## Progress on a search of crystals that contain lithium by volume per atom

This search covers 11 crystals that contain lithium. The aim is a volume per atom of 9.7 Å³, with a tolerance of 0.4 Å³, and the volume per atom is computed with rev-vdW-DF2 in CP2K for one candidate at a time.

For each candidate we already know the mean atomic mass, as shown below.

| candidate | mean atomic mass (u) |
|---|---|
| LiGaO2 (R-3m) | 27.2 |
| LiInTe2 (P-4m2) | 94.2 |
| LiTa2AgS6 (Cmmm) | 66.9 |
| Li2CO3 (C2/c) | 12.3 |
| Li2SiO3 (Cmc2_1) | 15.0 |
| Li2PtO2 (Immm) | 48.2 |
| LiCu3Ru2S6 (C2/m) | 49.3 |
| LiScO2 (I4_1/amd) | 21.0 |
| Li2TaNbS6 (Pmc2_1) | 48.0 |
| LiPd2Sb (Heusler) | 85.4 |
| NaLiCl2 (P4/mmm) | 25.2 |

A useful guide comes from earlier results for crystals that contain lithium: where the mean atomic mass is higher, the volume per atom is mostly larger as well. We started with LiScO2, which gives 10.2 Å³. The target lies lower, so we went to a crystal with a lower mean atomic mass: Li2SiO3, at 15.0 u, which gives 10.0 Å³. This is within the tolerance, so this crystal is the one sought.